**The transverse speed of sound of crystals of 5 elements: looking for a match**

Using PET-MAD-S 1.6 in UPET, we calculate the transverse speed of sound of 10 crystals of 5 elements, one at a time, until we find one at 2.69 km/s within 0.09 km/s. Earlier calculations give us a starting point: the mean nearest-neighbour distance of each candidate, shown in the table below.

```
candidate,structure,mean nearest-neighbour distance (Å)
YScAlInN4,Pm,2.2342
AlGaIn2SbAs3,Amm2,2.5478
AlGa3Bi2SbP,Cm,2.5271
Al5In2Sb3AsP3,Cm,2.4937
Zn3CuSiSn3P8,C2,2.3462
Cu3AgHg2Sn2Te8,C2,2.6536
Zr3Hf2SiCN3,Imm2,2.2998
Cd4Hg2Te4SeS,C2,2.7203
Al2Ga4SbAs3P2,Cm,2.4234
AlGa2In3Sb4P2,C2,2.5806
```

For crystals of 5 elements, earlier results point to an opposite trend: a larger mean nearest-neighbour distance mostly means a lower transverse speed of sound. That trend guides our choice.

1. We begin with Cd4Hg2Te4SeS, which gives 1.44 km/s.
2. The result is below the target. We therefore move to a smaller mean nearest-neighbour distance and try Al5In2Sb3AsP3 (2.4937 Å), which gives 2.81 km/s.
3. From a straight line through the previous two results, the target should sit at a mean nearest-neighbour distance near 2.5135 Å. The best match left is AlGa3Bi2SbP, whose mean nearest-neighbour distance is 2.5271 Å, and it gives 2.24 km/s.

After three runs, we have to stop here. The results and the search rule point to a mean nearest-neighbour distance somewhere from 2.4937 Å to 2.5271 Å, and no candidate we have not yet tried lies in that window. The nearest we came was Al5In2Sb3AsP3's value of 2.81 km/s.